Which thickness of a film with (110) faces gives VN (zinc blende) a density of states near the Fermi level of 0.935 states/eV per atom, within 0.006 states/eV per atom? Runs with LDA in VASP 6.6.1 settle it. The search is limited to 4.6, 7.7, 10.8 and 13.8 Å, as runs at other settings are not possible.

The search starts at 13.8 Å, with a result of 0.811 states/eV per atom. Starting at the extreme setting left a value that is too low. Every remaining setting lies on one side. The next run uses 7.7 Å and gives 0.873 states/eV per atom.

The step helped but not enough. Going further, to 4.6 Å, gives 0.937 states/eV per atom. The result lies within the tolerance, so no further run is needed.